# Which of the crystals of three elements reaches the wanted transverse speed of sound

Which of 13 crystals of three elements has a transverse speed of sound of 2.145 km/s, within 0.080 km/s? The transverse speed of sound is calculated with LDA in CP2K 2026.2, one candidate at a time. The candidates and their known mean atomic masses are as follows.

```
candidate         structure  mean atomic mass (u)
GaInN2                 P3m1                  53.1
AlGa2As3               P3m1                  65.2
RbBiO3     cubic perovskite                  68.5
Pb6SeS5               P-3m1                 123.5
Sn3PbS4               Pm-3m                  86.4
Hg5TeSe4              I-4m2                 144.6
Cd2SeS                 R-3m                  84.0
Cd2TeS                 R-3m                  96.1
Hg4TeSe3               P3m1                 145.9
CdSnSb2               I-42d                 118.7
CdSnP2                I-42d                  73.3
Al5As2P3              I-4m2                  37.8
Zn3CdO4               P-4m2                  46.6
```

For crystals of three elements, earlier results show that the transverse speed of sound is mostly lower where the mean atomic mass is higher. This helps in choosing which candidate to try.

The first calculation, for RbBiO3, gives 3.160 km/s.

Since the value is too high, Pb6SeS5 is chosen next for its higher mean atomic mass, 123.5 u. It gives 2.092 km/s.

That settles it: this is the crystal that was looked for.